At which pressure would the lattice parameter a of TiC (rock salt) come to 4.2888 Å, within 0.0030 Å? This was determined by PET-MAD-S 1.6 calculations in UPET. Calculations could be carried out only at 0, 2.5, 5 and 10 GPa.

The first run, at 0 GPa, gave 4.3446 Å. The current value was too high, and pressure usually shortens the lattice parameters. Accordingly, 2.5 GPa was chosen as the next setting. Its run gave 4.3301 Å. From the last two runs, a linear estimate placed the target near 9.6 GPa. The nearest available setting, 10 GPa, gave 4.2895 Å. The tolerance was met at this point, and the search ended.